### Solution: choosing among crystals that contain ruthenium by formation energy

Problem: which of 14 crystals that contain ruthenium has a formation energy of −1.7915 eV/atom, to within 0.0800 eV/atom? We calculate the formation energy with PBE in VASP, one candidate at a time.

From earlier calculations we have the following values of mean nearest-neighbour distance for the candidates.

| candidate | mean nearest-neighbour distance (Å) |
|---|---|
| VRuO4 (P-42_1m) | 1.9191 |
| Ru3PbO8 (Cmmm) | 1.9869 |
| NaLaRu2O6 (Fm-3m) | 2.1239 |
| CoNiRu (P3m1) | 2.5223 |
| RuWMo2 (Heusler) | 2.7214 |
| BaRu2Bi2 (I4/mmm) | 2.8871 |
| Be2PtRu (P4/mmm) | 2.4197 |
| Ca2HfRuO6 (C2/m) | 2.0806 |
| LaRu2 (cubic Laves) | 2.8823 |
| Al3Ru (P-3m1) | 2.6231 |
| NiRu (CsCl type) | 2.5250 |
| ZrRuPBr (Pmm2) | 2.6234 |
| Ni3RuSi4 (Pm) | 2.3249 |
| NiRu3Si4 (R3) | 2.3993 |

Earlier results for crystals that contain ruthenium show that those with a larger mean nearest-neighbour distance mostly have a higher formation energy. We use this to decide which candidate to try next. The first candidate is BaRu2Bi2, and its formation energy comes out as −0.0737 eV/atom. That is too high, so the next candidate has a smaller mean nearest-neighbour distance: Ni3RuSi4, with 2.3249 Å. It gives −0.5407 eV/atom. The value exceeds the target, so VRuO4, with a smaller mean nearest-neighbour distance of 1.9191 Å, comes next and gives −1.7357 eV/atom. That makes it the crystal we set out to find.